**Matching a desired density within a set of crystals that contain nitrogen**

Among 10 crystals that contain nitrogen, I looked for one with a density of 4.674 g/cm³ within 0.090 g/cm³, calculating the density with r2SCAN in GPAW for one candidate at a time.

The following table lists the mean atomic mass, already known for every candidate.

```
candidate  structure  mean atomic mass (u)
NbVSiN           R3m                 46.48
Zr3CN2          Immm                 52.28
Zr2CN         P4/mmm                 52.12
NaCNO            R3m                 16.25
SrZn2N2        P-3m1                 49.28
ZnSiN2           R3m                 30.37
Zr2TaWN2        P4mm                 95.88
ZrTiN2          R-3m                 41.78
YGa5N6          P3m1                 43.46
Zr3Ti2N5        C2/m                 43.94
```

Earlier results for crystals that contain nitrogen show that those with a higher mean atomic mass mostly have a higher density. I used this trend to guide the choice of candidates.

I started the search with NaCNO, whose density came out as 1.938 g/cm³. The result lies below the target, which calls for a higher mean atomic mass. I took ZrTiN2, at 41.78 u, and its calculation gave 6.429 g/cm³. A linear estimate from the last two results places the target near a mean atomic mass of 31.80 u. The nearest remaining candidate is ZnSiN2, with 30.37 u, which gave 4.813 g/cm³. The search did not yield a crystal with the target value of 4.674 g/cm³. From the trend in my results and the rule I followed, the mean atomic mass of such a crystal should lie between 16.25 u and 30.37 u, but no candidate that I have not yet computed falls there. The closest was ZnSiN2, with 4.813 g/cm³.